# Search among crystals that contain bismuth for a target formation energy

To find which of 11 crystals that contain bismuth reaches a formation energy of −1.12 eV/atom within 0.10 eV/atom, we ran PBEsol calculations in VASP, one candidate at a time. The volume per atom of each candidate was already known from earlier calculations and is listed below.

| candidate | structure | volume per atom (Å³) |
|---|---|---|
| AlFe2Bi3O9 | Cmmm | 10.96 |
| Ca3BiN | Pm-3m | 22.81 |
| Ba2TaBiO6 | P2_1/c | 15.39 |
| MgBi2O6 | Cmmm | 12.98 |
| Ag2HgBi | F-43m | 21.57 |
| La2TiBiO6 | R3 | 15.66 |
| SnBiSbTe4 | C2/m | 31.21 |
| Ga2InBiO6 | P-3m1 | 12.46 |
| CaAuBi | half-Heusler | 26.79 |
| Tl2BiAsCl8 | Immm | 31.88 |
| CoNiBi2O6 | P4mm | 11.36 |

The choice followed earlier results for crystals that contain bismuth, in which a larger volume per atom was mostly accompanied by a higher formation energy.

For AlFe2Bi3O9, the first candidate, the result was −1.48 eV/atom.

Too low. The next candidate, MgBi2O6, had a larger volume per atom of 12.98 Å³ and came out at −1.30 eV/atom.

Joining the last two results by a straight line gave a volume per atom of about 15.00 Å³. We took Ba2TaBiO6, the nearest remaining candidate at 15.39 Å³, and got −2.54 eV/atom.

For Ba2TaBiO6, the value moved away from the target, which showed that the volume per atom was not the only factor. We carried on with the search. Since the result was too low, we chose CaAuBi, with a larger volume per atom (26.79 Å³). Its result was −0.74 eV/atom.

A straight line through the last two results put the target at a volume per atom of about 24.38 Å³. The nearest remaining candidate was Ca3BiN (22.81 Å³), which gave −1.12 eV/atom.

This was the crystal we were looking for, so the search ended after five runs.